We want the biaxial strain in the (010) plane at which Al3GaO6 (Cm) has a density of 4.044 g/cm³, within 0.020 g/cm³. To find it, runs are made with PBE in ABINIT. Only the settings 0, +1.5, +3 and +4.5 % are available for calculation.

Starting at +1.5 %, we obtain 4.008 g/cm³. The value so far is too low. Since stretching a crystal usually lowers its density, the next setting to try is 0 %, which gives 4.100 g/cm³. The search ends without a setting that fits. Between 0 % and +1.5 %, which sit next to each other among the available settings, the results bracket 4.044 g/cm³ but both miss the tolerance. The nearer one is +1.5 %, giving 4.008 g/cm³, and a straight-line estimate places the target at about +0.9 %.